Among 10 crystals of three elements, we look for one with a minimum direct gap of 1.5 eV within 0.2 eV, calculating candidates one at a time with PBEsol in ABINIT. From earlier calculations, the candidates have the following mean nearest-neighbour distances.

```
candidate,structure,mean nearest-neighbour distance (Å)
Li8SnO6,R-3,1.924
KNbO3,R3m,2.070
ScAlO3,R3c,1.911
CaSiO3,cubic perovskite,1.931
TlSnF3,cubic perovskite,2.509
NaPbI3,cubic perovskite,3.360
Zn2Al2O5,P6_3/mmc,1.915
CsClO3,Pnma,1.822
Ge2SnO6,C2,1.775
InAlN2,R3m,1.974
```

Since earlier results for crystals of three elements show that a larger mean nearest-neighbour distance mostly goes with a smaller minimum direct gap, the choice follows this trend. The first candidate, Li8SnO6, gives 4.1 eV. This is too high, so a crystal with a larger mean nearest-neighbour distance follows: TlSnF3 (2.509 Å), which gives 1.5 eV. This result is within tolerance of the target, so this is the crystal sought.